**Search of crystals that contain tin for a target density**

Candidates: 8 crystals that contain tin. The density of each is calculated in turn with PBEsol in VASP until one reaches 8.66 g/cm³ within 0.30 g/cm³.

Known mean atomic mass for all candidates:

```
candidate            mean atomic mass (u)
GeSnPb2 (P-4m2)                       151
GeSnTeSe (P4/mmm)                      99
Si7Sn (Pmm2)                           39
Cs4WSnCl12 (P4/mmm)                    70
GeSnO4 (P312)                          43
Ni3Ag3Sn2 (Pmm2)                       92
BeSnS2 (P3m1)                          48
Ni3Sn2Bi2 (Cm)                        119
```

Within crystals that contain tin, earlier results link a higher mean atomic mass to a higher density in most cases. The selection relies on this.

Starting with Cs4WSnCl12, the calculated density is 3.88 g/cm³. Since the value falls short of the target, Ni3Sn2Bi2 is chosen next for its higher mean atomic mass of 119 u. Result: 10.41 g/cm³. From a straight line through the two latest results, the target corresponds to a mean atomic mass of about 106 u. The next candidate is GeSnTeSe, at 99 u, with a result of 6.23 g/cm³. The mean atomic mass window set by the results and the search rule, 99 u to 119 u, contains no untried candidate, so the search ends without a match. The closest result was for Ni3Sn2Bi2, which gave 10.41 g/cm³.